Crystals that contain indium: looking for a chosen effective electron mass

I look for an effective electron mass of 0.14 mₑ, within 0.02 mₑ, among 8 crystals that contain indium. The calculations are done with SCAN in VASP, one crystal at a time. For the structures I relied on a prior relaxation with PBEsol, a separate method from the one behind these numbers. The table below lists the minimum direct gap of every candidate, taken from earlier calculations.

```
candidate  structure  minimum direct gap (eV)
AlGa2InO6      P-3m1                      2.8
YSc3In3N7        R3m                      1.7
AlIn2Sb2P      I-4m2                      0.5
AlInAs2       Pmn2_1                      1.0
Sc5InN6         C2/m                      1.9
LuGa2InO6      P-3m1                      2.7
ScInN2          R-3m                      1.9
Y5InN6          C2/m                      1.8
```

I rely on a pattern seen earlier for crystals that contain indium: those with a larger minimum direct gap mostly show a larger effective electron mass.

For YSc3In3N7, the first candidate, I find 0.54 mₑ. That is too high, so I turn to a crystal with a smaller minimum direct gap: AlIn2Sb2P, at 0.5 eV. It gives 0.05 mₑ. That is too low, so I turn to a crystal with a larger minimum direct gap: AlInAs2, at 1.0 eV. It gives 0.08 mₑ. This is where the search ends without a match. The rule and the results both point to a minimum direct gap between 1.0 eV and 1.7 eV, and no untried candidate has one there. The nearest result belongs to AlInAs2, at 0.08 mₑ.